### Finding the pressure that gives CdPbS2 (P3m1) the desired density

This section follows a search for the pressure that brings the density of CdPbS2 (P3m1) to 5.37 g/cm³, with a tolerance of 0.01 g/cm³, based on PBE runs in VASP. Runs are available at 0, 0.5, 1, 1.5 and 2 GPa and at no other settings, which means the setting in question can only be one of these.

The search begins at 0 GPa, where the result is 5.18 g/cm³. It is known that pressure raises the density. With the current value too low, this pointed the search toward 1 GPa, and the run there gave 5.31 g/cm³. From a straight line through the last two runs, the target should be reached at about 1.46 GPa. The next run is therefore made at 1.5 GPa, the nearest setting available, and gives 5.38 g/cm³. This satisfies the tolerance, and the search is complete.